The density of states near the Fermi level of crystals that contain nitrogen: a screening for a target value

Among 8 crystals that contain nitrogen, the aim is to find one with a density of states near the Fermi level of 0.322 states/eV per atom, within 0.009 states/eV per atom. The density of states near the Fermi level is calculated with HISS+SOC in the unnamed plane-wave code, one candidate at a time. All calculations start from structures that had been relaxed with r2SCAN. The mean atomic mass of each candidate needs no new calculation. It is given in the table below.

| candidate | mean atomic mass (u) |
|---|---|
| Ti3VAl2N2 (P3m1) | 34.57 |
| TiTa2N3 (Amm2) | 75.30 |
| Ti3NbAl2N2 (P3m1) | 39.81 |
| Ta2WN3 (Amm2) | 97.96 |
| Ti3TaAl2N2 (P3m1) | 50.82 |
| Ti3Al2RuN2 (P3m1) | 40.83 |
| NbN (NiAs type) | 53.46 |
| Ta2VN3 (Amm2) | 75.81 |

Earlier work on crystals that contain nitrogen links the mean atomic mass to the density of states near the Fermi level inversely. Where the mean atomic mass is higher, the density of states near the Fermi level mostly falls. This guides the selection. NbN is calculated first. The result is 0.123 states/eV per atom. The value falls short of the target, so the search moves to a lower mean atomic mass. The next candidate, Ti3NbAl2N2, has 39.81 u. It yields 0.322 states/eV per atom. This crystal is therefore the one sought, and the search ends.